Finding a match for a given minimum direct gap in crystals that contain gallium

Search among 12 crystals that contain gallium for a minimum direct gap of 1.059 eV, tolerance 0.090 eV. Method: rev-vdW-DF2 in CP2K, one candidate per run. All geometries come from a prior relaxation with PBEsol. Known mean atomic mass for all candidates:

| candidate | mean atomic mass (u) |
|---|---|
| ScGaO3 (Cm) | 32.5 |
| Sc2GaN3 (Immm) | 33.6 |
| Sc2AlGa2N5 (R3m) | 32.6 |
| GaInO3 (C2/m) | 46.5 |
| GaInS2 (Pmn2_1) | 62.2 |
| Sc2GaInN4 (P2/m) | 41.3 |
| ScAlGaN3 (P3m1) | 30.6 |
| LaGaO3 (R-3c) | 51.3 |
| GaInO3 (P6_3/mmc) | 46.5 |
| Al7GaN8 (Pmm2) | 23.2 |
| Ga3AlN4 (P3m1) | 36.5 |
| Ga2Tl2Te3Se (Fmm2) | 126.2 |

The choice follows a trend seen in earlier results. For crystals that contain gallium, those with a higher mean atomic mass mostly have a smaller minimum direct gap. Start: ScAlGaN3, with a minimum direct gap of 2.564 eV. Too high. Next is a crystal with a higher mean atomic mass: GaInS2, at 62.2 u. It gives 1.667 eV. Too high, so we look for a higher mean atomic mass. Ga2Tl2Te3Se has 126.2 u. It gives 0.227 eV. The search ends here without a match. The expected mean atomic mass lies between 62.2 u and 126.2 u. This follows from the data collected and the rule used to pick candidates. The untried candidates all lie outside this range. GaInS2 came closest, with 1.667 eV.